## Finding the strain along [100] under uniaxial stress that gives Ga2PN (P-4m2) a target mean nearest-neighbour distance

A mean nearest-neighbour distance of 2.1185 Å, within 0.0010 Å, is targeted for Ga2PN (P-4m2) by varying the strain along [100] under uniaxial stress. All runs were made in CP2K 2026.2 with PBE. The available settings are limited to -3.6, -2.4, -1.2 and 0 %.

At 0 %, a value of 2.1332 Å is obtained. The value so far is too high. Since stretching a crystal usually moves its atoms apart, the next run uses -2.4 %, which gives 2.1181 Å. With this, the tolerance is satisfied and the search was stopped.